Search among 13 films that contain carbon for an ionisation energy of 4.2 eV, within 0.1 eV. Each ionisation energy is calculated separately, with PBE in GPAW 26.7.0.

The table lists the mean nearest-neighbour distance of each candidate. The values come from earlier calculations.

| candidate | crystal structure | film | mean nearest-neighbour distance (Å) |
|---|---|---|---|
| TiC(0001) | P6_3/mmc | 4.3 Å | 2.0188 |
| SiGe2C(11-20) | P3m1 | 7.2 Å | 2.0734 |
| CO2(100) | P4_12_12 | 8.2 Å | 1.3110 |
| SiSnC2(11-20) | P6_3mc | 5.0 Å | 1.8513 |
| Si3Ge2C(100) | I-4m2 | 3.6 Å | 2.1002 |
| Ge3C(11-20) | R3m | 3.7 Å | 2.0340 |
| GeSn2C(11-20) | P3m1 | 3.9 Å | 2.2186 |
| MgC2(001) | I4/mmm | 11.3 Å | 1.5718 |
| NaC(110) | I4_1/acd | 9.6 Å | 1.8999 |
| KYC4(010) | C2/m | 7.7 Å | 1.7449 |
| SiC2(11-20) | P3m1 | 8.8 Å | 1.6738 |
| CaSc2CO2(100) | I4/mmm | 3.9 Å | 2.1004 |
| Al2TeC(11-20) | R3m | 5.5 Å | 2.1059 |

The choice rests on earlier results for films that contain carbon. In these, the ionisation energy mostly falls as the mean nearest-neighbour distance rises.

For MgC2(001), the first candidate, the calculation gives 6.8 eV. Too high. Next comes a crystal with a larger mean nearest-neighbour distance, TiC(0001) (2.0188 Å). Result: 4.4 eV. The last two results define a straight line. It meets the target near a mean nearest-neighbour distance of 2.0561 Å. Closest left: SiGe2C(11-20), at 2.0734 Å, giving 4.7 eV. With SiGe2C(11-20) the result got worse, not better. So the mean nearest-neighbour distance is not the whole story. The search continues. Since the result is too high, the next candidate has a larger mean nearest-neighbour distance. This is Al2TeC(11-20), with 2.1059 Å. Its result: 4.4 eV. The last result is too high. So a crystal with a larger mean nearest-neighbour distance is next: GeSn2C(11-20), with 2.2186 Å. It gives 4.2 eV. GeSn2C(11-20) gives 4.2 eV. This meets the target of 4.2 eV. The search took five runs.